# Which of the crystals that contain indium has the desired density?

Which of 10 crystals that contain indium has a density of 10.4 g/cm³, within 0.3 g/cm³? The density is calculated with PBEsol in VASP 6.6.1, one candidate at a time. Each candidate's mean atomic mass is known from the outset and appears in the table below.

```
candidate   structure  mean atomic mass (u)
InNi2AgBi        P3m1                109.81
In2NiSn          P3m1                101.76
Sc3AlInN5        P2/m                 34.67
YSc5InN7           Cm                 37.61
Al2In2AsP3        R3m                 56.43
InAu9Sn2           P2                177.08
ZnIn2          I4/mcm                 98.34
Ti3In          P4/mmm                 64.61
GaIn6SbAs6        R3m                 95.00
InCuPtPb        F-43m                145.16
```

The choice of candidates is guided by a trend seen in earlier results for crystals that contain indium, in which a higher mean atomic mass is mostly accompanied by a higher density.

1. The search starts with ZnIn2, which gives 7.6 g/cm³.
2. The result falls short of the target, and the search turns to a higher mean atomic mass. The choice is InCuPtPb, at 145.16 u, which yields 12.8 g/cm³.
3. The target should lie near a mean atomic mass of 123.55 u, by a straight line through the last two results. InNi2AgBi has 109.81 u, the nearest value left. The calculation gives 10.3 g/cm³.

With this value close to 10.4 g/cm³, the search has found its crystal after three runs.